### Finding the share of Mg replaced by Cd at which Mg2Si (antifluorite) reaches a set density

Aim: find the share of Mg replaced by Cd at which the density of Mg2Si (antifluorite) reaches 3.7 g/cm³, within 0.5 g/cm³. Calculations with SCAN in VASP answer this. Only the settings 0, 12.5, 62.5, 87.5 and 100 % can be computed.

Start at 100 %. The run gives 6.4 g/cm³.

Run 1 was at an end of the available range. The value was too high. The search continues on the one remaining side. Setting 87.5 % gives 5.9 g/cm³.

The last two runs define a straight line. It meets the target near 32 %. The closest setting is 12.5 %, which gives 2.6 g/cm³.

The target lies between the results at 12.5 % and 87.5 %. The next run is at 62.5 %, between them. It gives 4.9 g/cm³.

The search ends without a match. The target 3.7 g/cm³ lies between the results for 12.5 % and 62.5 %. These are neighbouring settings. Both results miss the tolerance. Setting 12.5 % comes closest, at 2.6 g/cm³. Linear interpolation gives about 36 %.

The runs are collected in the table below. The order is that of execution.

```
share replaced (%)  density (g/cm³)
100                             6.4
87.5                            5.9
12.5                            2.6
62.5                            4.9
```